# Choice of number of layers for a target band gap of SnS2 (CdI2 type)

Runs with rVV10 in the unnamed plane-wave code determine at which number of layers the band gap of SnS2 (CdI2 type) comes to 1.26 eV, within 0.01 eV. The available settings are limited to 1, 2, 3 and 4 layers.

We start at 4 layers and obtain 1.18 eV. With the value of the first run too low at the extreme setting, the search can proceed in one direction only. It continues with 3 layers, giving 1.26 eV. This satisfies the target within tolerance, and the search ends.